The target is a volume per atom of 18.47 Å³, with a tolerance of 0.30 Å³. There are 15 crystals that contain zirconium to choose from. We calculate them one at a time, with PBEsol in VASP.

Before starting, look at the mean atomic mass. The table gives it for all candidates.

```
candidate	structure	mean atomic mass (u)
ZrNi	Cmcm	75
ZrSi2	Fddd	49
ZrAs2	Pnma	80
ZrSn2	Fddd	110
Zr2Al3	Fdd2	53
ZrS2	P-6m2	52
Zr5Au7Sn4	P1	144
ZrB	rock salt	51
Zr3S	P6_322	76
Zr3Cd	Cu3Au type	97
ZrSeS	P3m1	67
ZrAg2	fluorite	102
ZrOs	rock salt	141
ZrNbFe4	F-43m	68
Zr2N	P1	65
```

For crystals that contain zirconium, a higher mean atomic mass mostly goes with a larger volume per atom. Earlier results show this. It helps us pick the next candidate. Our first choice is ZrS2. For it we obtain 18.08 Å³. The value lies below the target. The next candidate should have a higher mean atomic mass. Zr2Al3 has 53 u, and it gives 18.31 Å³. That is a match. The crystal meets the target of 18.47 Å³, and the search ends after two runs.